The search ran over 15 sheets that contain zirconium, looking for a work function of 4.75 eV within 0.05 eV. Candidates were calculated one after another with PBE in Quantum ESPRESSO. The table below gave the mean nearest-neighbour distance for every candidate, taken from earlier calculations.

| candidate | mean nearest-neighbour distance (Å) |
|---|---|
| ZrVSe4 | 2.576 |
| ZrMoS4 | 2.461 |
| ZrHfTe2Se2 | 2.765 |
| ZrHf2Sn3Se12 | 2.707 |
| Zr2HfSn3Se12 | 2.709 |
| ZrSnSe4 | 2.715 |
| Zr2HfTiTe8 | 2.852 |
| ZrReSe4 | 2.567 |
| ZrSnTe4 | 2.927 |
| Zr2HfPtTe8 | 2.829 |
| ZrTeSe | 2.762 |
| ZrTe2 | 2.916 |
| ZrTi2SnSe8 | 2.611 |
| Zr2HfMoTe8 | 2.844 |
| ZrHfTe2S2 | 2.670 |

Earlier work on sheets that contain zirconium had shown that a larger mean nearest-neighbour distance mostly meant a smaller work function, so we chose accordingly.

The first candidate was ZrMoS4, and its work function came out as 6.15 eV. The value was too high. Next came Zr2HfMoTe8, a crystal with a larger mean nearest-neighbour distance (2.844 Å), and it gave 4.76 eV. That matched the target of 4.75 eV, and the search ended after two runs.